The task is to determine the thickness of a film with (11-20) faces at which the ionisation energy of MgBe2As2 (P-3m1) reaches 5.0 eV, within 0.1 eV. This is addressed by calculations with LAK in VASP 6.6.1. Prior to these calculations, all structures were relaxed with r2SCAN. Only the following settings can be evaluated: 3.8, 7.5, 11.3 and 15.1 Å.

A first calculation at 3.8 Å yields 5.5 eV. With the first run at the limit of the range giving too high a value, the remaining settings all lie on one side of it. Of these, 11.3 Å is taken next. The result is 4.7 eV. The target falls between the runs at 3.8 Å and 11.3 Å. The next run is therefore placed at 7.5 Å and gives 5.0 eV. This meets the tolerance, and the search is complete after three runs.